This search looks for the biaxial strain in the (0001) plane at which the Fermi velocity of Zr (hcp) hits 2.883 ×10⁵ m/s to within 0.005 ×10⁵ m/s, using PBEsol as implemented in Elk. Calculations can be done at -1, 0, +1 and +2 %, and at no other setting.

We start at 0 % and get 2.937 ×10⁵ m/s. We are above the target and do not yet know which way to move. So the next run is at +2 %, which gives 2.886 ×10⁵ m/s. This is within the tolerance, and the search is complete after two runs.